### Screening crystals of space group P-3m1 by band gap

Among 11 crystals of space group P-3m1, we search for a band gap of 3.260 eV, with a tolerance of 0.200 eV. The band gap is calculated for one candidate after another, with HSE06 in VASP. The structures used here come from an earlier relaxation with PBEsol.

The mean atomic mass of each candidate is already known. It is listed below.

| candidate | mean atomic mass (u) |
|---|---|
| BaAg2S2 | 83.4 |
| LaYO3 | 55.2 |
| Ga2InBiO6 | 55.9 |
| Sc2AlN3 | 26.5 |
| CaPb2Bi2 | 174.5 |
| Ce2HfO6 | 61.6 |
| Ca3Bi2 | 107.6 |
| YAl2InO6 | 35.4 |
| Mg2ZnO3 | 27.0 |
| Au2Ge2Te5 | 130.8 |
| YbMg2Sb2 | 93.0 |

For crystals of space group P-3m1, earlier results show that the mean atomic mass and the band gap mostly move in opposite ways. So a higher mean atomic mass points to a smaller band gap. I chose candidates with this in mind.

The search begins with YbMg2Sb2. Its band gap is 1.161 eV.

The value is too low, so the next crystal needs a lower mean atomic mass. We try YAl2InO6 (35.4 u) and get 4.307 eV.

We draw a straight line through the last two results. It meets the target at a mean atomic mass of about 54.6 u. The nearest remaining crystal is LaYO3 (55.2 u). Its result is 5.503 eV.

For LaYO3, the result went the wrong way. The rule of thumb does not hold here. The mean atomic mass alone does not decide the result. The search goes on. Since the result is too high, we look for a higher mean atomic mass. BaAg2S2 has 83.4 u. Its result is 2.032 eV.

A straight line through the last two results puts the target at a mean atomic mass of about 73.4 u. Of the crystals left, Ce2HfO6 comes closest, at 61.6 u. It gives 3.300 eV.

The value is close enough to 3.260 eV. This crystal is the answer.